PET-OMat-S calculations in UPET 0.3.1 are used to identify, among 11 crystals of space group R3m, a crystal whose minimum optical phonon frequency equals 31.7 cm⁻¹ within 4.0 cm⁻¹. One candidate is calculated at a time.

The bulk modulus of each candidate, as known from earlier calculations, is listed in the following table.

```
candidate	bulk modulus (GPa)
Li2MnCo3O8	114
Ga4In3Sb7	39
In7As5P2	51
Ga5AsP4	72
Al6GaSb2As5	59
VInC2	133
Ti4Co7Si3Ge3	177
Mn2CoCuSb2	94
Be2Cd3S5	60
Al5Ga2N7	184
SrZrPd2As2	72
```

For crystals of space group R3m, it is known from earlier results that the minimum optical phonon frequency is mostly higher where the bulk modulus is higher. This relation is applied when candidates are chosen.

Mn2CoCuSb2 is calculated first and gives 83.1 cm⁻¹.

A lower bulk modulus is sought next because the value is too high, and Ga4In3Sb7, with a bulk modulus of 39 GPa, gives 21.2 cm⁻¹.

Taking a straight line through the preceding two results, a bulk modulus near 48 GPa is predicted. Among the remaining crystals, In7As5P2 (51 GPa) is nearest and yields 25.6 cm⁻¹.

The value falls short of the target, so a candidate with a higher bulk modulus is chosen. For Al6GaSb2As5 (59 GPa), 34.5 cm⁻¹ is obtained.

With this value, the target of 31.7 cm⁻¹ is reached, and this crystal was taken as the answer after four runs.